The density of CoNi2Si6 (Immm) is to be brought to 5.053 g/cm³ (tolerance 0.007 g/cm³) by varying the biaxial strain in the (001) plane. Each run uses PBEsol in VASP. Runs can be set up at -0.75, 0, +0.75 and +1.5 %. Intermediate settings are not possible.

At 0 % the first run gives 5.002 g/cm³.

Current value: too low. Since stretching a crystal usually lowers its density, the next setting is -0.75 %. Result: 5.050 g/cm³.

The target was 5.053 g/cm³, and this result is within tolerance. Done.